At which biaxial strain in the (100) plane does the density of Ba3HfTi2O9 (Amm2) reach 7.012 g/cm³, within 0.010 g/cm³? Calculations with PBEsol in VASP answer this. The settings available for runs are -2.25, -1.5, -0.75 and 0 %, and no others.

The first run, at 0 %, gives 6.946 g/cm³. So far the result is too low. Since stretching a crystal usually lowers its density, the next run uses −0.75 %. The result is 7.019 g/cm³. This falls within the tolerance of the target value, 7.012 g/cm³. The search ends after two runs. By interpolation, the value would be exactly 7.012 g/cm³ at about −0.678 %.